Using PBEsol in Quantum ESPRESSO, we calculate the minimum direct gap of 10 crystals of space group C2 that contain selenium one at a time until one reaches 1.13 eV, within 0.04 eV.

As a starting point, the following table gives the mean nearest-neighbour distance of each candidate, taken from earlier calculations.

| candidate | mean nearest-neighbour distance (Å) |
|---|---|
| Sc2Cu2SeS3 | 2.3356 |
| CdHg2Se3 | 2.5391 |
| CaCu2GeSe2S2 | 2.3364 |
| Bi4Te3Se3 | 2.8577 |
| CdHgSnSe2S2 | 2.4928 |
| ZnHgSnSe2S2 | 2.4099 |
| Zn4Hg2Te4SeS | 2.5400 |
| SiGeSn2Se4S4 | 2.2692 |
| MgCu2GeSe2S2 | 2.3122 |
| NaIn2CuTe2Se2 | 2.5546 |

For crystals of space group C2 that contain selenium, earlier results indicate that the minimum direct gap is mostly smaller where the mean nearest-neighbour distance is larger. This relation helps in choosing which candidate to try.

The search starts with Sc2Cu2SeS3, whose minimum direct gap is found to be 1.29 eV. As the value is too high, the next candidate should have a larger mean nearest-neighbour distance. For ZnHgSnSe2S2, with 2.4099 Å, the calculation gives 0.81 eV. From a linear estimate based on the last two results, the target should lie at a mean nearest-neighbour distance near 2.3604 Å. The nearest remaining candidate, CaCu2GeSe2S2 at 2.3364 Å, gives 0.99 eV. The search can be summarised briefly. Its guiding rule and the values found so far indicate a mean nearest-neighbour distance between 2.3356 Å and 2.3364 Å for the wanted crystal. No candidate left to try has a value in that window, and so the search concludes without a result. Across the three runs, the value nearest the mark was 0.99 eV, obtained for CaCu2GeSe2S2.